The question here is at which biaxial strain in the (0001) plane the mean nearest-neighbour distance of CuSe (P6_3/mmc) reaches 2.351 Å, within 0.002 Å. We answer it with r2SCAN calculations in VASP. Runs can only be done at the following settings: -0.75, 0, +0.75 and +1.5 %.

Starting at 0 %, we get 2.364 Å.

So far the result is too high. The physics helps here: stretching a crystal usually moves its atoms apart. Following that, we go to −0.75 %, which gives 2.352 Å. This is close enough to the target of 2.351 Å, which ends the search after two runs.